The question is at what biaxial strain in the (001) plane the minimum direct gap of Hg3Bi2S2Cl8 (C2/m) equals 5.00 eV, give or take 0.01 eV. Each run is a GLLB-SC calculation in GPAW 26.7.0. Relaxation of the structures was done separately, with r2SCAN+D3(BJ). Calculations can be done at -3, -2, -1 and 0 % and at no other setting.

The first run, at 0 %, gives 4.90 eV. Too low on the first run, at the edge of the range. Only one direction is left to search. With -1 %, the result is 5.00 eV. Close enough to the target of 5.00 eV. The search ends after two runs.